Candidates for a given phonon-limited hole mobility at 300 K among crystals that contain indium

It is to be found which of 11 crystals that contain indium reaches a phonon-limited hole mobility at 300 K of 247.8 cm²/(V s) to within 9.0 cm²/(V s). For this, r2SCAN calculations in VASP 6.6.1 are run on one candidate at a time. The mobility also draws on other calculations: HSE06 bands from VASP, and GGA electron–phonon couplings from Quantum ESPRESSO.

The following table lists the effective hole mass of the candidates, taken from earlier calculations.

| candidate | structure | hole mass (mₑ) |
|---|---|---|
| AlGa2InP4 | Amm2 | 0.3 |
| MgZrInIr | F-43m | 0.5 |
| Al2InP3 | P3m1 | 0.3 |
| YSc2InN4 | P4mm | 0.4 |
| Sc2AlInN4 | Cm | 0.6 |
| InAlN2 | Pmc2_1 | 0.6 |
| Sc2AlInN4 | P3m1 | 0.6 |
| Al2InAsP2 | I-4m2 | 0.3 |
| GaInAsP | Pmm2 | 0.1 |
| Al2InAsP2 | P3m1 | 0.3 |
| Al2InAs3 | P3m1 | 0.2 |

In choosing candidates, use is made of earlier results for crystals that contain indium, in which a lower phonon-limited hole mobility at 300 K was mostly found where the effective hole mass was larger.

1. A first calculation was made for Al2InAs3, giving 279.4 cm²/(V s).
2. The last result lies above the target, which points to a crystal with a larger effective hole mass. AlGa2InP4, at 0.3 mₑ, produces 250.6 cm²/(V s).

This is the crystal that was looked for, and no further candidates are examined. In total, two runs were required.